# Picking one of the crystals that contain manganese by its elastic constant C11

Using PET-OMat-S in UPET, I went through 13 crystals that contain manganese one at a time to find one with an elastic constant C11 of 48 GPa, allowing 10 GPa. The table below lists the volume per atom of each candidate, taken from earlier calculations.

```
candidate           volume per atom (Å³)
MnPt3 (Cu3Au type)                 15.09
MnFeNi2 (P4mm)                     11.08
MnPbPF (P4/nmm)                    17.34
Mn2Re2O7 (Fd-3m)                   12.10
CaMnPb2 (I4/mmm)                   27.30
CaMnCo10 (P6/mmm)                  13.17
Mn2Fe2Ni3Pd (P4mm)                 12.41
V3Mn3SnPb (P-6m2)                  14.78
Nb3V3Mn2 (R3m)                     14.51
Mn2Ir7 (P-31m)                     14.13
MnCdTe2 (P3m1)                     34.11
TiVMnCu (P4mm)                     13.11
MnSi2 (P4/mmm)                     13.31
```

Among crystals that contain manganese, earlier results showed volume per atom and elastic constant C11 mostly moving in opposite directions: a larger volume per atom usually meant a lower elastic constant C11. This guided the choice.

First I calculated MnFeNi2. Its elastic constant C11 was 268 GPa.

The result was above the target, so the next candidate needed a larger volume per atom. I chose CaMnPb2 (27.30 Å³), which gave 65 GPa.

Since the value was too high, I went for MnCdTe2, with a larger volume per atom of 34.11 Å³. It came out at 54 GPa.

With this crystal inside the tolerance, the search was complete after three runs.